Screening crystals that contain cobalt for a target volume per atom

Which of 9 crystals that contain cobalt reaches a volume per atom of 16.78 Å³, within 0.40 Å³? To answer this, I computed the volume per atom of one candidate at a time with PBE in VASP.

I list below the mean atomic mass of each candidate, which is known in advance.

| candidate | structure | mean atomic mass (u) |
|---|---|---|
| CoIr2 | CdI2 type | 147.8 |
| CoCu | NiAs type | 61.2 |
| Mn3Co3AsP2 | P-62m | 53.2 |
| MnCoNiPt | P4mm | 91.9 |
| NdIn6Co3 | Pmmn | 101.0 |
| CdCoO3 | Pnma | 43.9 |
| Rb2CoAs2 | Cmcm | 75.9 |
| YFe4Co2Sn6 | Immm | 87.9 |
| VCo2Sn | Heusler | 71.9 |

Within crystals that contain cobalt, earlier calculations show that the volume per atom mostly rises together with the mean atomic mass, such that a higher mean atomic mass means a larger volume per atom. The search followed this trend. My first calculation was for Rb2CoAs2, giving 30.29 Å³. The value exceeds the target. I therefore chose a candidate with a lower mean atomic mass, namely CdCoO3 (43.9 u), and obtained 10.36 Å³. Drawing a straight line through the two most recent points, I expect the target at a mean atomic mass of roughly 54.2 u. I therefore calculated Mn3Co3AsP2, whose mean atomic mass of 53.2 u is the closest left, and obtained 11.88 Å³. The value falls short of the target. I therefore chose a candidate with a higher mean atomic mass, namely VCo2Sn (71.9 u), and obtained 13.62 Å³. The search did not yield a crystal with the target value of 16.78 Å³. From the trend in my results and the rule I followed, the mean atomic mass of such a crystal should lie between 71.9 u and 75.9 u, but no candidate that I have not yet computed falls there. The closest was VCo2Sn, with 13.62 Å³.